Matching a chosen electron affinity within films with (010) faces

The search covers 13 films with (010) faces, looking for an electron affinity of 2.299 eV give or take 0.100 eV. Each candidate is calculated in turn, with PBE in CP2K 2026.2. The structures had been relaxed beforehand with PBEsol.

From earlier calculations, the candidates have the following values of band gap.

\begin{tabular}{lrrr}
\hline
candidate & crystal structure & film & band gap (eV) \\
\hline
AlHO2(010) & Pnma & 5.7 Å & 4.434 \\
Ag2GeS3(010) & Cmc2\_1 & 3.5 Å & 1.533 \\
GaIn3As2P2(010) & Cm & 4.2 Å & 1.691 \\
AlAuS3(010) & Cc & 5.6 Å & 1.139 \\
SrTaNO2(010) & Pmc2\_1 & 5.7 Å & 2.837 \\
SiGe4Sn(010) & Imm2 & 4.1 Å, H-capped & 1.376 \\
Ge2SiN4(010) & P2\_1/m & 6.1 Å & 1.363 \\
TiSiN2O(010) & Cc & 11.6 Å & 1.842 \\
Al2In3SbAs4(010) & Cm & 4.3 Å & 1.592 \\
YIn2Cu3O6(010) & C2/m & 15.2 Å & 0.763 \\
GaInN2(010) & Pmc2\_1 & 17.5 Å & 0.542 \\
LuTaO4(010) & P2/c & 16.2 Å & 4.128 \\
Li2HfO3(010) & C2/c & 13.4 Å & 3.206 \\
\hline
\end{tabular}

Earlier results suggest a rule for films with (010) faces. Those with a larger band gap mostly show a smaller electron affinity, and the next candidate is picked accordingly. The search starts with GaInN2(010), whose electron affinity comes out at 4.590 eV. Too high. The next candidate should have a larger band gap, so Li2HfO3(010) (3.206 eV) is tried. It gives 2.296 eV. That result meets the target of 2.299 eV, and the search stops after two runs.